The question addressed is at which biaxial strain in the (0001) plane the minimum direct gap of Zn2CdHgS4 (P3m1) reaches 1.66 eV, within 0.01 eV. This is answered by HSE06 calculations in VASP. Prior to these calculations, all structures were relaxed with PBE. Only the settings -3, -2, -1 and 0 % are available for the runs.

A first run was made at 0 %, giving 1.69 eV.

As the value from the first run, made at the edge of the available settings, was too high, only settings on one side are left to be considered. The run with -1 % gives 1.66 eV. The value is accepted, since it falls within the tolerance of the target. The search ends after two runs.